### A prescribed mean nearest-neighbour distance for BaScInSi2 (Cmmm) and the biaxial strain in the (001) plane required to reach it

It is asked at which biaxial strain in the (001) plane the mean nearest-neighbour distance of BaScInSi2 (Cmmm) reaches 2.765 Å, within 0.003 Å. The question is answered by calculations with PBE in VASP. The settings open to calculation are restricted to -2.4, -1.2, 0, +1.2 and +2.4 %.

At +1.2 %, the first run yields 2.802 Å. The value obtained so far is too high. Since stretching a crystal usually moves its atoms apart, the next run is made at -1.2 %, which gives 2.776 Å. A linear estimate from the last two runs places the target at about -2.2 %. The run is therefore made at -2.4 %, the nearest available setting, and yields 2.766 Å. With this result the target of 2.765 Å is reached within the tolerance, and the search is ended.

The following table records all of the runs described above, in chronological order.

```
strain (%)  mean nearest-neighbour distance (Å)
1.2                                       2.802
-1.2                                      2.776
-2.4                                      2.766
```